Selection of crystals of space group R3 that contain oxygen by minimum direct gap

Starting from 11 crystals of space group R3 that contain oxygen, candidates were calculated one by one with PBE in SIESTA to find one with a minimum direct gap of 2.503 eV, within 0.070 eV.

Values of the formation energy were available from earlier calculations for all candidates. They are collected in the table below.

```
candidate  formation energy (eV/atom)
LaGaIn2O6                      −2.059
YGa3O6                         −2.294
Li2NbPO6                       −2.236
ScAl2GaO6                      −2.758
Al2CdGeO6                      −2.099
LiTa2AgO6                      −2.467
YAlGa2O6                       −2.505
YSc2AlO6                       −3.373
TiZn2SnO6                      −2.059
LaGaB2O6                       −2.550
LaAl2GaO6                      −2.728
```

Among crystals of space group R3 that contain oxygen, a higher formation energy mostly went with a smaller minimum direct gap in earlier results, and the search made use of this.

1. ScAl2GaO6 was taken as the first candidate. Its minimum direct gap was 4.269 eV.
2. The result was above the target, and the next candidate was chosen with a higher formation energy. This was LaGaIn2O6 (−2.059 eV/atom), which gave 2.030 eV.
3. A linear estimate from the last two results placed the target near a formation energy of −2.207 eV/atom. The closest remaining candidate was Li2NbPO6, at −2.236 eV/atom, which gave 3.210 eV.
4. From the last two results, a straight line pointed to a formation energy of about −2.130 eV/atom. The remaining crystal closest to this was Al2CdGeO6, with −2.099 eV/atom. Its result was 2.517 eV.

With this, the crystal matching 2.503 eV had been found, after four runs.